### Crystals that contain tantalum screened by volume per atom

Of 9 crystals that contain tantalum, one with a volume per atom of 16.9 Å³, within 0.2 Å³, is sought. Each candidate is calculated in turn with PW91 in Quantum ESPRESSO. Already available for all candidates is the mean atomic mass:

| candidate | structure | mean atomic mass (u) |
|---|---|---|
| NaTaO3 | cubic perovskite | 50.4 |
| TaWMo | P3m1 | 153.6 |
| Ta3Si | Pm-3n | 142.7 |
| ZrTaC2 | P-6m2 | 74.0 |
| TaP | WC type | 106.0 |
| TaSi2 | I4/mmm | 79.0 |
| KTaO3 | cubic perovskite | 53.6 |
| Ta2VC3 | Immm | 74.8 |
| Ta3Al5 | Pmmm | 84.7 |

For crystals that contain tantalum, earlier results indicate that mean atomic mass and volume per atom mostly rise together: a higher mean atomic mass usually means a larger volume per atom. The next candidate is picked on this basis. Starting with KTaO3, the volume per atom comes out as 12.9 Å³. Below the target, so the choice moves to a higher mean atomic mass. TaP (106.0 u) gives 15.9 Å³. Since the last result is too low, the next candidate has a higher mean atomic mass: Ta3Si, at 142.7 u, giving 16.8 Å³. This meets the target of 16.9 Å³, so the search ends with this crystal.